# Selecting the strain along [100] under uniaxial stress for a given volume per atom in CdSbS2Br (C2/m)

Calculations with PBEsol in VASP are used to find the strain along [100] under uniaxial stress at which the volume per atom of CdSbS2Br (C2/m) matches 23.89 Å³, with a tolerance of 0.02 Å³. Runs were possible at -3, -1.5, 0 and +1.5 % only, and the discussion below is confined to these settings.

The first calculation, at +1.5 %, gives 24.05 Å³. At -1.5 %, the calculation gives 23.75 Å³. This setting was selected because the preceding value was too high and because stretching a crystal usually gives it more volume. From the last two runs, a linear estimate gives about -0.1 %. Of the available settings, 0 % lies closest, and it yields 23.89 Å³. This lies within the tolerance, and the search therefore ends after three runs.